We have 14 films with (101) faces and want one with an electron affinity of 1.830 eV, within 0.100 eV. The electron affinity is calculated for one candidate at a time, with HSE06@PBE using GPAW. These calculations start from structures that had been relaxed with PBEsol, not with the method used for the values themselves.

For each candidate, the band gap is known from earlier calculations:

```
candidate,crystal structure,film,band gap (eV)
ZrSiO4(101),I4_1/a,12.9 Å,5.641
Pt3SeS2(101),–,"9 Å, Se at the surface",0.938
ZnGa2TeS3(101),–,"9 Å, Te at the surface",2.407
LiMgN(101),P4_2/mmc,11.5 Å,2.239
Zr5S2O8(101),–,"15 Å, S at the surface",3.540
In2CdSe4(101),I-42m,5.2 Å,2.164
ZrO2(101),P4_2/nmc,5.9 Å,5.721
Hf3S2O4(101),–,"9 Å, S at the surface",3.608
KAlTe2(101),I4/mcm,8.0 Å,2.747
HfGeO4(101),I4_1/a,8.8 Å,5.121
PtS(101),–,"9 Å, S at the surface",1.223
GeO2(101),rutile,4.8 Å,5.277
SiO2(101),rutile,4.5 Å,7.151
NaMgAs(101),P4/nmm,11.2 Å,1.067
```

Since earlier results for films with (101) faces show that a larger band gap mostly goes with a smaller electron affinity, we can use the band gap to guide the choice.

For the first candidate, KAlTe2(101), the electron affinity is 2.442 eV. This is too high, so a crystal with a larger band gap comes next: Hf3S2O4(101), with 3.608 eV. It gives 4.107 eV. With Hf3S2O4(101), the value moved away from the target rather than towards it. The band gap alone does not decide the outcome, so the search goes on. Since the result is too high, the next candidate has a larger band gap. It is SiO2(101), whose band gap is 7.151 eV. The calculation gives 1.760 eV. Since the result lies within the tolerance of the target, this is the crystal we were searching for.